# Finding the thickness of a hydrogen-capped film with (111) faces at which C (diamond) has the desired band gap

The aim is to find the thickness of a hydrogen-capped film with (111) faces at which the band gap of C (diamond) comes to 2.584 eV, within 0.020 eV. Calculations with PBE in Quantum ESPRESSO are used for this. Runs may be made at 6.2, 10.3, 14.4 and 18.6 Å. No other settings are possible.

At 14.4 Å, the first calculation yields 2.654 eV. As the value is above the target and one run cannot show the direction, the next run is at 18.6 Å. The result is 2.594 eV. This is within the tolerance, and the search ends here.